## On locating a prescribed net spin moment per atom among films that contain cobalt

A net spin moment per atom of 1.202 μB, within 0.070 μB, is to be found among 13 films that contain cobalt. Calculations with LDA in GPAW are carried out for one candidate at a time. Prior to these calculations, the structures had been relaxed with PBEsol. Earlier calculations provide the density of states near the Fermi level for every candidate. These values are collected in the following table.

```
candidate      crystal structure                     film  DOS within 0.2 eV of the Fermi level (states/eV per atom)
CoNi(110)                 P4/mmm                   10.3 Å                                                       1.30
MnCoMoB4(001)                  –  12 Å, Mn at the surface                                                       0.47
CoRh(10-10)                 R-3m                    6.0 Å                                                       1.80
FeCo2(11-20)               P-6m2                    6.1 Å                                                       1.11
FeCo2Pt(110)                   –   8 Å, Pt at the surface                                                       1.23
AlCoCuW(110)                P4mm                    5.9 Å                                                       1.07
CoRu(001)                      –   8 Å, Ru at the surface                                                       1.76
FeCo3(001)                  C2/c                    4.0 Å                                                       1.08
CoPd(001)                      –   9 Å, Pd at the surface                                                       1.35
Co3Cu(001)                     –   8 Å, Cu at the surface                                                       1.15
Co2PBr(11-20)              P-6m2                    4.8 Å                                                       0.80
Al5Co4Pt(110)             P4/mmm                    7.9 Å                                                       0.79
CoRuSi2(100)                P2_1                    9.1 Å                                                       0.49
```

Earlier results for films that contain cobalt show that those with a higher density of states near the Fermi level mostly have a larger net spin moment per atom. This is used to guide the choice of candidates. As the first candidate, CoRuSi2(100) is taken. Its net spin moment per atom comes out as 0.000 μB. The value is too low. The next candidate is therefore Co3Cu(001), whose density of states near the Fermi level is higher, at 1.15 states/eV per atom, and for which 1.201 μB is obtained. This crystal meets the target of 1.202 μB within the tolerance and is thus the one that was sought. The search required two runs.